This entry looks for the biaxial strain in the (100) plane at which V2FeRu (P4/mmm) has a mean nearest-neighbour distance of 2.488 Å, within 0.001 Å. The runs use PBEsol in VASP 6.6.1. The settings that can be computed are -1.6, -0.8, 0, +0.8 and +1.6 %.

The first run, at 0 %, gives 2.498 Å.

So far the result is too high. Since stretching a crystal usually moves its atoms apart, the search moves to -1.6 %. The value there is 2.488 Å. The search ends here, after two runs. The result is within the tolerance.